This entry searches for the pressure at which NiCu4AgSn2 (R3m) has a mean nearest-neighbour distance of 2.595 Å, within 0.002 Å. All runs use PET-OMat-S in UPET. Runs are available only at 0, 2, 4 and 8 GPa.

First run: 0 GPa, giving 2.609 Å. The value is too high, and pressure usually brings the atoms closer together. So 4 GPa comes next. It gives 2.583 Å. A straight line through the two latest runs meets the target at about 2.2 GPa. At 2 GPa, the nearest setting, the run gives 2.596 Å. This is within the tolerance. The search ends.

Runs, in the order made:

| pressure (GPa) | mean nearest-neighbour distance (Å) |
|---|---|
| 0 | 2.609 |
| 4 | 2.583 |
| 2 | 2.596 |